For NaCl (rock salt), the electron affinity should reach 1.112 eV, within 0.007 eV. The thickness of a film with (001) faces needed is found with PBE0@PBE in GPAW. All structures had first been relaxed, using r2SCAN. The choice is limited to 5.6, 8.4, 11.2 and 14 Å, since runs are possible only there.

At 14 Å, the first run gives 0.972 eV.
Too low at the end of the range: the first run leaves only one side to search. Running 8.4 Å next gives 1.007 eV.
The last step went the right way but not far enough, so the next run is at 5.6 Å. It gives 1.115 eV.
This meets the target of 1.112 eV within the tolerance after three runs.